## Search among films that contain titanium for a given work function

Goal: which of 15 films that contain titanium has a work function of 3.712 eV, within 0.060 eV? Work function calculated one candidate at a time, with PBE in Quantum ESPRESSO.

The table lists the mean nearest-neighbour distance for each candidate. These values come from earlier calculations.

| candidate | crystal structure | film | mean nearest-neighbour distance (Å) |
|---|---|---|---|
| TiAl(110) | P4/mmm | 10.0 Å | 2.789 |
| ZrTiW2C4(010) | C2/m | 4.7 Å | 2.109 |
| TiNi3(0001) | P6_3/mmc | 14.6 Å | 2.488 |
| TiSi(010) | Cmmm | 16.7 Å | 2.641 |
| TiSi2(100) | Fddd | 3.6 Å | 2.460 |
| TiMoN2(10-10) | P-3m1 | 9.9 Å | 2.088 |
| ScTiCN(11-20) | R3m | 9.4 Å | 2.047 |
| TiTa(010) | Cmmm | 18.6 Å | 2.778 |
| ZrTi3N4(010) | C2/m | 7.7 Å | 2.036 |
| TiSiGe(110) | F222 | 6.4 Å | 2.477 |
| Ti4CN3(110) | P4/mmm | 8.5 Å | 2.049 |
| Hf2TiN3(001) | Immm | 18.9 Å | 2.182 |
| TiMo(100) | Cmmm | 9.5 Å | 2.618 |
| Ti2BrN(11-20) | P-6m2 | 6.2 Å | 2.181 |
| ZrTiSi4(010) | Amm2 | 7.2 Å | 2.501 |

Earlier results on films that contain titanium: mean nearest-neighbour distance and work function mostly rise together. A larger mean nearest-neighbour distance usually means a larger work function. This guides which candidate to try. First calculation, TiSi2(100): 3.924 eV. Too high. Next comes Hf2TiN3(001), whose mean nearest-neighbour distance is smaller at 2.182 Å. Its result is 3.733 eV. This crystal is the one we wanted. Search done after two runs.